The search covers 13 crystals of four elements, looking for one with a band gap of 3.199 eV, within 0.200 eV. Each candidate is calculated separately with HSE03 in VASP. All geometries had first been relaxed with PBEsol, a different method from the one used here.

We already have the mean atomic mass of each crystal, as listed here.

```
candidate,structure,mean atomic mass (u)
YAl2InN4,Pmmm,39.2
Y2Sc2InN5,P1,45.3
YScAlN3,Imm2,33.8
MgH2SeO5,C2/c,20.6
YScSi2O7,C2/m,27.5
MgZnPbS3,P3m1,65.5
AlCuSn2O6,Pmm2,42.4
ScAlIn2O6,R3,39.8
Mg2VBO6,R3,20.6
Ge4Sn2Te3Se3,Cm,95.6
KScTi2O6,I-42m,27.6
YSc2In3N6,C2/m,50.6
Y4MgP4O,P-43m,52.0
```

A pattern from earlier results for crystals of four elements helps here: those whose mean atomic mass is higher mostly have a band gap that is smaller. First up is YSc2In3N6, which gives 2.779 eV. Since the result is too low, the search turns to Y2Sc2InN5, whose mean atomic mass is lower at 45.3 u. Its result is 1.570 eV. The value for Y2Sc2InN5 moves the wrong way, showing that more than mean atomic mass matters. The search carries on. Since the result is too low, the search turns to KScTi2O6, whose mean atomic mass is lower at 27.6 u. Its result is 3.232 eV. That matches the target of 3.199 eV within the tolerance, so the search ends with this crystal.